We look for a crystal with an effective hole mass of 2.242 mₑ, give or take 0.060 mₑ, among 15 crystals that contain calcium. The calculations use LDA in GPAW 26.7.0 and are done for one candidate at a time.

Earlier calculations give the band gap of each candidate, listed in the table below.

```
candidate	band gap (eV)
CaMg2P2 (P-3m1)	1.19
Ca2ZnWO6 (I4/m)	2.92
CaLiP (P-62m)	1.20
Ca3ZnO4 (Pm-3m)	1.24
CaZn2P2 (P-3m1)	0.64
Ca4SiBr4 (P-43m)	0.44
CaZn3O4 (Pm-3m)	0.89
SrCaCd4P4 (C2/m)	0.82
Ca2MgCd3Sb4 (Cm)	0.31
CaCdSi2O6 (C2/c)	3.66
CaMgO2 (R-3m)	4.29
Ca2TaAlO6 (P4/mmm)	1.68
Ca2AsCl (R-3m)	0.99
Ca4SiI4 (P-43m)	0.48
BaCaHf2O6 (P4mm)	3.37
```

For crystals that contain calcium, earlier results suggest that the effective hole mass tends to be larger when the band gap is larger. We let this guide the search.

1. Starting with Ca2TaAlO6, we find an effective hole mass of 1.173 mₑ.
2. This is too low, so we turn to a crystal with a larger band gap: CaCdSi2O6, with 3.66 eV. It gives 2.278 mₑ.

This is the crystal we were looking for, so the search ends after two runs.